This search looks for the pressure that gives TiSnPb2O6 (P4/mmm) a lattice parameter a of 4.0362 Å. The tolerance is 0.0030 Å. Each run uses PBE in VASP 6.6.1. Settings are fixed in advance. They are 0, 3, 6 and 9 GPa, and runs are possible at these only.

The opening run uses 0 GPa. It yields 4.0603 Å.

The value so far is too high. It is known that pressure usually shortens the lattice parameters. The next setting is therefore 3 GPa. It gives 4.0351 Å.

This is within the tolerance. The search ends.

Between the runs, interpolation places exactly 4.0362 Å at roughly 2.87 GPa.